Pd5IrSi2Ge (Amm2): finding the biaxial strain in the (010) plane that gives the wanted in-plane stress

At what biaxial strain in the (010) plane does the in-plane stress of Pd5IrSi2Ge (Amm2) come to −5.596 GPa within 0.500 GPa? I determined this with PET-OMAD-S calculations in UPET. The available runs cover -3, -1.5, +1.5 and +3 % and nothing in between.

Starting at −1.5 %, I obtain −2.597 GPa.

With the value too high, I used what is known from physics: more stretching needs more tensile stress. That pointed me to −3 %, and the run gave −5.820 GPa.

That is close enough, so no further runs were needed.

An interpolation between the runs puts exactly −5.596 GPa at about −2.90 %.